Which of the crystals of three elements reaches the wanted longitudinal speed of sound?

We calculate the longitudinal speed of sound of 10 crystals of three elements one by one with PBEsol in VASP until one reaches 4.891 km/s within 0.200 km/s. Below, we list the mean atomic mass of each candidate, available before the search.

| candidate | structure | mean atomic mass (u) |
|---|---|---|
| Mg6TeS5 | P3m1 | 36.14 |
| Cd4SO3 | Pm-3m | 66.21 |
| KLiTe | P6_3/mmc | 57.88 |
| Ti2AlW | P4/mmm | 76.64 |
| SrMnO3 | cubic perovskite | 38.11 |
| SrYPb6 | Fm-3m | 177.47 |
| YScN2 | I4_1/amd | 40.47 |
| In4Sb3As | P-4m2 | 112.44 |
| Ag4TeSe | Pc | 106.34 |
| Cs2NiF6 | Fm-3m | 48.72 |

For crystals of three elements, earlier results show that the longitudinal speed of sound mostly falls as the mean atomic mass rises, with a higher mean atomic mass giving a lower longitudinal speed of sound. This steers the search.

Our first calculation, for In4Sb3As, yields a longitudinal speed of sound of 3.621 km/s. Too low. We therefore turn to Cd4SO3, whose mean atomic mass is lower at 66.21 u, and obtain 4.951 km/s. The result identifies this crystal as the one sought, which completes the search.